Among 10 crystals that contain zirconium, one with a longitudinal speed of sound of 6.31 km/s (tolerance 0.08 km/s) is wanted. Candidates are calculated singly with r2SCAN in VASP. Known values of the mean atomic mass for the candidates:

| candidate | mean atomic mass (u) |
|---|---|
| ZrTaC2 (R-3m) | 74.0 |
| ZrNiSi (Pnma) | 59.3 |
| ZrPtSi (Pnma) | 104.8 |
| ZrPdSi (Pnma) | 75.2 |
| ZrAg (P4/nmm) | 99.5 |
| ZrCo2Sn (Heusler) | 82.0 |
| ZrTaC2 (P-3m1) | 74.0 |
| ZrO2 (P2_1/c) | 41.1 |
| Ba2ZrTiO6 (P4mm) | 51.0 |
| ZrTaSi2 (P4/mmm) | 82.1 |

Among crystals that contain zirconium, a higher mean atomic mass has mostly gone with a lower longitudinal speed of sound in earlier results. The search uses this to pick candidates.

1. The search begins with ZrNiSi, whose longitudinal speed of sound is 6.89 km/s.
2. Too high. The next candidate, ZrTaC2 (R-3m), has a higher mean atomic mass of 74.0 u and gives 7.40 km/s.
3. The result for ZrTaC2 (R-3m) moved away from the target, against the rule of thumb, so the mean atomic mass is not all that counts. Since the value is too high, we choose ZrAg, whose mean atomic mass is higher at 99.5 u. The result is 4.71 km/s.
4. From a linear estimate, the target lies at a mean atomic mass of about 84.3 u. Among the candidates left, ZrTaSi2 is closest with 82.1 u, giving 5.47 km/s.
5. Below the target, so the search turns to a lower mean atomic mass. ZrPdSi, at 75.2 u, yields 6.30 km/s.

This crystal matches the target of 6.31 km/s, and the search ends after five runs.